## Step by step: screening crystals that contain arsenic for their c-axis lattice thermal conductivity at 300 K

Using PET-OMAD-S in UPET 0.3.1, we calculate the c-axis lattice thermal conductivity at 300 K of one candidate at a time, looking among 12 crystals that contain arsenic for one that gives 26.63 W/(m K) within 1.00 W/(m K). Here is the Debye temperature for each candidate, as found in earlier calculations.

```
candidate,structure,elastic Debye temperature (K)
Al2GaAs3,I-4m2,343.5
AlIn2As3,P3m1,259.5
In6SbAs4P,P3m1,202.4
Al4As3P,I-42m,391.1
Al3In2As2P3,R3m,337.6
AlGaBiAs,P3m1,218.8
AlAs,wurtzite,361.4
Al4SbAsP2,I-42m,386.2
BaMg2As2,P-3m1,306.9
Ga3AsP2,P3m1,365.2
AlIn3As4,P3m1,249.2
Ca2AsBr,R-3m,260.0
```

Earlier results for crystals that contain arsenic show that those with a higher Debye temperature mostly have a higher c-axis lattice thermal conductivity at 300 K. We can use this to guide our choice. Our first calculation is for AlIn3As4, with a result of 9.63 W/(m K). To bring the value up toward the target, we try BaMg2As2, with a higher Debye temperature of 306.9 K. The result is 4.24 W/(m K). This is a reminder that a rule of thumb can fail: BaMg2As2 took us further from the target. The Debye temperature is not the only factor, so we keep searching. Since the value falls short, we look for a higher Debye temperature. Al4As3P has 391.1 K, and its result is 37.98 W/(m K). A linear estimate from the last two results suggests a Debye temperature of about 362.8 K. Among the crystals still left, AlAs is nearest, at 361.4 K. Its result is 58.04 W/(m K). The result for AlAs moved away from the target, against the rule of thumb. So the Debye temperature is not all that counts, and we go on with the search. We are above the target, so we go to Al3In2As2P3, whose Debye temperature of 337.6 K is lower. This gives 8.29 W/(m K). If the Debye temperature and the result were linked by a straight line, the target would sit at about 346.4 K. We choose Al2GaAs3, whose Debye temperature of 343.5 K is closest, and get 26.86 W/(m K). This is within the tolerance of the target, so this crystal is the one we were looking for.